We want to find the share of Ni replaced by Pd at which Fe2CoNi (Pmma) has a maximum atomic spin moment of 2.821 μB, give or take 0.020 μB. The runs use PBEsol in VASP. For this question the available settings are 0, 25, 50, 75 and 100 %. Intermediate values cannot be run.

At 0 %, the first calculation gives 2.469 μB. Because the first run already sat at the end of the range and came out too low, every remaining setting lies on one side of it. We therefore continued with 25 % and obtained 2.599 μB. A straight line through the last two runs reaches the target at about 68 %. The nearest available setting is 75 %, which gives 2.715 μB. The result moved toward the target without reaching it. Going further, to 100 %, gives 2.831 μB. Since this is within the tolerance, we stop here.